Which pressure gives LiInCl4 (R-3m) a lattice parameter c of 17.432 Å within 0.300 Å? Runs with PBEsol in GPAW 26.7.0 answer this. Calculations can be run at 0, 2, 4 and 6 GPa and at no other settings.

The first run, at 0 GPa, gives 19.077 Å.

It is known that pressure usually shortens the lattice parameters. With the value too high, this favours 2 GPa, which gives 18.584 Å.

A straight line through the last two runs reaches the target at about 6.7 GPa. The nearest available setting, 6 GPa, gives 16.706 Å.

By a straight line through the last two runs, the target lies at about 4.5 GPa. Run at 4 GPa, the nearest available: 18.020 Å.

Neither 4 GPa nor 6 GPa, the two settings whose results enclose 17.432 Å, is within tolerance. 4 GPa is closer, giving 18.020 Å. A straight line between them places the target at approximately 4.9 GPa.

Each run above, listed in sequence:

```
pressure (GPa),c (Å)
0,19.077
2,18.584
6,16.706
4,18.020
```